The search covers 14 crystals that contain cadmium. Target: a formation energy of -1.3240 eV/atom, within 0.0800 eV/atom. Each candidate is calculated in turn, with r2SCAN in VASP 6.6.1.

The mean nearest-neighbour distance of every candidate is known from earlier calculations. It is listed below.

```
candidate                 mean nearest-neighbour distance (Å)
ZnGa4CdO8 (F-43m)                                      2.0047
TiCdN2 (I-42d)                                         2.0137
Cd4HgSe5 (P6_3mc)                                      2.6613
TiCd (CsCl type)                                       2.8864
ZnCdO2 (P-6m2)                                         2.1373
CdAg2SnTe2Se2 (Aem2)                                   2.6593
GaCd2AgS4 (Pmn2_1)                                     2.3797
Na4ZnCdS4 (I222)                                       2.5393
Cd7Pb (P4/mmm)                                         3.1283
KCdF3 (cubic perovskite)                               2.3815
Cd3SnTe4 (I4/mmm)                                      3.0525
Cd4TeSe2S (P1)                                         2.6245
ZnCdHgS3 (Cm)                                          2.4076
RbCdP (P4/nmm)                                         2.9803
```

Earlier results cover crystals that contain cadmium. In these, the formation energy is mostly higher where the mean nearest-neighbour distance is larger. The search uses this as a guide.

The first candidate is TiCd. Its formation energy comes out at 0.0596 eV/atom. That is too high. The next candidate has a smaller mean nearest-neighbour distance: ZnCdO2, at 2.1373 Å. It gives -1.2751 eV/atom. This crystal fits the requirement. No further candidates are needed.